The question addressed here is at which biaxial strain in the (0001) plane the density of BiSb3Te5Se (R3m) comes to 6.910 g/cm³, allowing a deviation of 0.010 g/cm³. Calculations with PBE+D3(BJ), run in VASP, are used to answer it. Runs can be carried out at -2, -1, 0, +1 and +2 % and at no other settings.

The initial run is made at +1 % and gives 6.845 g/cm³. The result up to here was too low. Given that stretching a crystal usually lowers its density, the appropriate next setting was 0 %, and it gave 6.907 g/cm³. That result lies close enough to the target of 6.910 g/cm³, and no further runs were needed.